## Searching crystals of three elements for a crystal with the Fermi velocity I need

Out of 9 crystals of three elements, which one has a Fermi velocity of 6.616 ×10⁵ m/s within 0.100 ×10⁵ m/s? Candidates are calculated one at a time with LDA+SOC in FLEUR to answer this. These calculations start from structures that had already been relaxed with r2SCAN.

The mean atomic mass, known beforehand for all candidates, is given in the table below.

```
candidate  structure  mean atomic mass (u)
AlCu2Ru      Heusler                  63.8
HfNbC2        P4/mmm                  73.9
TaNbC2        P4/mmm                  74.5
NbAlC2        P4/mmm                  36.0
TiTaC2        P4/mmm                  63.2
ZrNbC2        P4/mmm                  52.0
AlCu2Pt      Heusler                  87.3
TiNbC2        P4/mmm                  41.2
ZrAlCu2      Heusler                  61.3
```

The choice of candidates is guided by earlier results for crystals of three elements, in which a higher mean atomic mass has mostly gone together with a higher Fermi velocity. TaNbC2 was calculated first and gives a Fermi velocity of 8.374 ×10⁵ m/s. That is too high, so the next candidate should have a mean atomic mass that is lower: ZrAlCu2, with 61.3 u. It gives 7.087 ×10⁵ m/s. From a straight line through the last two points, the target should lie at a mean atomic mass of around 56.5 u. ZrNbC2, at 52.0 u, is the closest of those left and gives 6.596 ×10⁵ m/s. This is the crystal we were looking for, so the search stops here.